We're looking among 10 crystals of space group Pm that contain tin for one with a bulk modulus of 72 GPa, give or take 5 GPa. Each candidate is calculated with PET-OMAD-S in UPET, one after the other. So before starting, here is the volume per atom of each candidate, as found in earlier calculations.

```
candidate	volume per atom (Å³)
GeSn2Pb	33.2
Cd6Sn2TeSe7	23.9
ZnIn2SnN4	14.5
Hg6Sn2TeSe7	24.2
Ge2SnN4	13.5
Si4Ge6SnPb	23.8
Si5Ge6Sn	22.3
Sn2Pb2TeSeS2	28.0
ZnGa2SnN4	12.4
ZnAl2SnN4	11.9
```

So for crystals of space group Pm that contain tin, the earlier results suggest a rule: when the volume per atom is larger, the bulk modulus is mostly lower. We use that to pick candidates. For the first run we take Sn2Pb2TeSeS2 and get 37 GPa. The result is below the target, so we pick a crystal with a smaller volume per atom, namely Si5Ge6Sn at 22.3 Å³, and get 70 GPa. So this crystal is the match, and the search ends after two runs.